## Setting the lattice parameter c of AlGaPN (R3m) through the share of Ga replaced by Mg

Here is the question. At which share of Ga replaced by Mg does the lattice parameter c of AlGaPN (R3m) reach 17.9691 Å, within 0.0300 Å? We answer it with r2SCAN calculations in the unnamed plane-wave code. Nothing between the listed points is computed. The available settings are 0, 7.69, 14.29 and 25 %.

The first run is at 14.29 %. It gives 17.7712 Å. We are below the target. To learn which way to move, we run at 7.69 %. The result is 17.6233 Å.

From a straight line through the last two runs, the target sits at roughly 23.1 %. Running at 25 %, the closest option, gives 17.9900 Å. This meets the target 17.9691 Å within the tolerance. No more runs are needed.